Finding a set effective hole mass among crystals that contain cadmium

The question is which of 11 crystals that contain cadmium reaches an effective hole mass of 0.59 mₑ, within 0.02 mₑ. Each candidate is calculated in turn, with PBEsol in GPAW. Earlier calculations give the band gap of each candidate. The table lists them.

```
candidate           band gap (eV)
ZnCdSe2O6 (P2_1/c)           3.30
MgCd3TeSe3 (P3m1)            0.61
MgZnCd2TeS3 (P1)             1.33
ZnCdSe2 (P-4m2)              0.74
Cd3Cu2P10 (R3m)              0.84
Cd4SeS3 (P-43m)              0.82
Rb2CdCl4 (I4/mmm)            3.14
CaCd2P2 (P-3m1)              0.88
Mg5Cd3S8 (Cmm2)              2.22
CdSe2 (Pa-3)                 0.55
Cd4SnS6 (Cc)                 1.06
```

Earlier results for crystals that contain cadmium show a trend. Those with a larger band gap mostly have a larger effective hole mass. This guides the choice of candidates. The search starts with CaCd2P2. Result: 0.17 mₑ. This is too low. The next choice is MgZnCd2TeS3, whose band gap is larger, at 1.33 eV. It gives 0.32 mₑ. A linear estimate places the target near a band gap of 2.14 eV. The next candidate is Mg5Cd3S8 (2.22 eV), the closest of those remaining, with a result of 0.58 mₑ. This is the crystal we were looking for. No further candidate is needed.